I search 10 crystals that contain silicon for a minimum direct gap of 3.99 eV, within 0.10 eV, calculating each candidate in turn with MS2 in VASP. I took the structures from an earlier relaxation with PBEsol. Below, each candidate is listed with its mean atomic mass, which I already have.

| candidate | mean atomic mass (u) |
|---|---|
| SiSn (zinc blende) | 73 |
| BaSiN2 (Cmce) | 48 |
| Si3SnO8 (C2) | 28 |
| Si3CO8 (C2) | 19 |
| HfSi3C4 (P-4m2) | 39 |
| Si3GeC2 (Cc) | 30 |
| SiS2 (I-42d) | 31 |
| SnSiO4 (P6_3mc) | 35 |
| SnSiO4 (Cmmm) | 35 |
| MgAg2SiS4 (I-4) | 50 |

In earlier results for crystals that contain silicon, the minimum direct gap mostly went down when the mean atomic mass went up. This guides the search. For HfSi3C4, the first candidate, the minimum direct gap comes out as 1.19 eV. Below the target. A crystal with a lower mean atomic mass comes next, Si3CO8 with 19 u, giving 6.38 eV. Linear estimate from the last two runs: a mean atomic mass of about 28 u. Of those left, Si3SnO8 (28 u) is nearest and gives 3.92 eV. This crystal meets the target, and I end the search.